## Search for a longitudinal speed of sound target among crystals that contain indium

Among 14 crystals that contain indium, a crystal is sought whose longitudinal speed of sound is 5.679 km/s ± 0.200 km/s. Candidates are calculated one by one with MACE-MPA-0 in MACE 0.3.16. The following table gives the known mean atomic mass of all candidates.

```
candidate    structure  mean atomic mass (u)
Al2Ga5InAs8         Cm                  69.8
InBSbAs           Pmm2                  80.6
In4Cu             Ccce                 104.6
Sc8AlInN10         P-1                  32.1
Zr2InSi       P6_3/mmc                  81.3
Sc3AlGaInN6         Cm                  35.9
Mg2InCuS4        I-42m                  44.4
ScIn3Cu4O8        P2/m                  48.2
GaInAu2O4         C2/m                  80.3
Ga3In5Au4        P-43m                 130.9
Zn3Al6In            P1                  47.3
In2CdSe4           I-4                  94.0
Ga3In5N8           P-4                  56.0
AlIn2Cu3O6        C2/m                  45.3
```

For crystals that contain indium, earlier results indicate that the longitudinal speed of sound is mostly lower where the mean atomic mass is higher. The search uses this as a guide.

The first run, on In2CdSe4, yields 2.944 km/s.

The result falls short of the target. The next candidate has a lower mean atomic mass: ScIn3Cu4O8 (48.2 u), giving 5.226 km/s.

A straight line through the last two results puts the target at a mean atomic mass of about 39.1 u. Of the crystals left, Sc3AlGaInN6 comes nearest, with 35.9 u, and gives 7.967 km/s.

A linear estimate gives about 46.2 u for the mean atomic mass required. Among the candidates not yet calculated, AlIn2Cu3O6 is closest at 45.3 u. Its result is 5.747 km/s.

This crystal is the one sought, and the search ends after four runs.